**Screening chlorine-doped crystals for a target maximum gap near the Fermi level**

We look for a crystal among 13 chlorine-doped crystals whose maximum gap near the Fermi level is 0.874 eV, to within 0.090 eV. Each candidate is calculated in turn, using PBE in the unnamed plane-wave code.

For each candidate, the distance to the site's neighbours is already available from earlier calculations. These values are collected in the following table.

| candidate | crystal structure | defect | mean distance to neighbours (Å) |
|---|---|---|---|
| PbSe | rock salt | Cl-doped, cell of 32 atoms | 3.208 |
| GaIn3O6 | R3 | Cl-doped, cell of 40 atoms | 2.496 |
| LuScSi2O7 | C2 | Cl-doped, cell of 33 atoms | 2.120 |
| SiGeO4 | Cmmm | Cl-doped, cell of 24 atoms | 2.222 |
| MgZn3O4 | I222 | Cl-doped, −1.5% biaxial strain in the (100) plane, cell of 32 atoms | 2.397 |
| KNbO3 | P4mm | Cl-doped, cell of 40 atoms | 2.614 |
| ZrSn3S8 | R-3m | Cl-doped, cell of 48 atoms | 2.800 |
| Zr2Sn2SeS7 | Cm | Cl-doped, cell of 24 atoms | 2.830 |
| Ta2O5 | Cmmm | Cl-doped, cell of 28 atoms | 2.483 |
| Mg4ZnO5 | R-3m | Cl-doped, cell of 40 atoms | 2.412 |
| Zn3Cd3Se2S4 | P3m1 | Cl-doped, cell of 36 atoms | 2.737 |
| SrSnO3 | Imma | Cl-doped, cell of 40 atoms | 2.507 |
| TaNO | P2_1/c | Cl-doped, cell of 24 atoms | 2.376 |

Earlier results indicate a rule for chlorine-doped crystals. Those with a larger distance to the site's neighbours mostly show a smaller maximum gap near the Fermi level. The search relies on this rule.

The calculation for Cl-doped TaNO comes first. It yields 1.647 eV. The value is above the target. The next candidate needs a larger distance to the site's neighbours. Cl-doped KNbO3 has 2.614 Å and gives 1.696 eV. The result for Cl-doped KNbO3 moved away from the target, against the rule of thumb. So distance to the site's neighbours is not all that counts. As the result exceeds the target, the next candidate should have a larger distance to the site's neighbours. Cl-doped ZrSn3S8, with 2.800 Å, yields 0.624 eV. From a linear estimate through the last two points, the target lies at a distance to the site's neighbours of about 2.757 Å. Cl-doped Zn3Cd3Se2S4, at 2.737 Å, comes closest and returns 0.946 eV. This is the crystal that was looked for. No further candidates need to be checked.